Screening crystals of space group P4/mmm that contain fluorine by density

The task is to find, among 8 crystals of space group P4/mmm that contain fluorine, a crystal whose density is 3.85 g/cm³ within 0.10 g/cm³. Each candidate is calculated in turn with SevenNet-0, using SevenNet 0.13.0. For all candidates, the mean atomic mass is known in advance:

\begin{tabular}{lr}
\hline
candidate & mean atomic mass (u) \\
\hline
LiAgF2 & 38 \\
Tl2SnPbF6 & 85 \\
InH2F & 34 \\
GaH2F & 23 \\
KLiF2 & 21 \\
TlH2F & 56 \\
AlH2F & 12 \\
SbHF2 & 40 \\
\hline
\end{tabular}

Earlier results hold a useful trend for crystals of space group P4/mmm that contain fluorine. Their densities mostly rise with their mean atomic masses, so a higher mean atomic mass points to a higher density, and this guides the choice.

The first candidate is KLiF2, with a density of 2.25 g/cm³. The value falls short of the target. A crystal with a higher mean atomic mass is next, SbHF2 with 40 u, and it gives 3.19 g/cm³. The linear estimate from the last two results places the target near a mean atomic mass of 53 u. The closest candidate left is TlH2F (56 u), which yields 5.44 g/cm³. Outcome of the search: no crystal found. The guiding rule, applied to the data collected, narrows the mean atomic mass of the wanted crystal to the range from 40 u to 56 u. No candidate left untried has a mean atomic mass inside it. Closest so far: SbHF2, at 3.19 g/cm³.